Finding which of the 13 crystals of space group R-3m has a mean nearest-neighbour distance of 2.19 Å, within 0.03 Å, meant calculating the candidates one after the other, which I did with PET-OMat-S in UPET. The table below lists the mean atomic mass of each candidate, which was already known.

| candidate | mean atomic mass (u) |
|---|---|
| CdNiO2 | 50.78 |
| CdGeN2 | 53.26 |
| CoMo | 77.44 |
| Sr2Pd3Pt | 114.93 |
| TiNbC2 | 41.20 |
| RuMo | 98.51 |
| Hf3NbN4 | 85.55 |
| CuSn | 91.13 |
| ZnPbS2 | 84.17 |
| LiYSe2 | 63.45 |
| Ta6Al7 | 98.04 |
| Al4Ni2Rh | 46.89 |
| AgAu | 152.42 |

In earlier results for crystals of space group R-3m, the ones with a higher mean atomic mass mostly have a larger mean nearest-neighbour distance too, so I picked candidates with that in mind. The first candidate was AgAu, with a mean nearest-neighbour distance of 2.92 Å. To bring the value down, the next candidate needed a lower mean atomic mass, so I took ZnPbS2 (84.17 u), which gave 2.70 Å. That is too high, so next I took a crystal with a lower mean atomic mass: Al4Ni2Rh, whose mean atomic mass is 46.89 u. It gave 2.46 Å. Since the result was above the target, I moved to TiNbC2, with a lower mean atomic mass of 41.20 u, and got 2.20 Å. That makes this crystal the one being looked for, and the search stops here.